We search among 11 crystals of space group R3m for one with an effective electron mass of 0.396 mₑ within 0.020 mₑ, computing one candidate at a time with PBE in CP2K.

Before the search starts, we list the band gap of each candidate from earlier calculations.

```
candidate	band gap (eV)
ZnPbTeSe	0.8
Al4As3P	1.6
TiSi4C5	1.1
AlGa3As2P2	0.9
CdPbSe2	1.1
Y2ZnO4	2.3
Zn5Te3Se2	0.5
KLaTeS	1.6
SnPb4Te2Se3	0.3
ZrHfGeSnO6	3.1
Al4Bi3AsO12	2.6
```

The choice follows a trend seen in earlier results for crystals of space group R3m. Those with a larger band gap mostly also have a larger effective electron mass. Candidate one is ZrHfGeSnO6, which yields 0.481 mₑ. This is too high, so we take a crystal with a smaller band gap next: Al4Bi3AsO12, whose band gap is 2.6 eV. It gives 0.385 mₑ. The result lies within the tolerance. We take this crystal as the answer and end the search.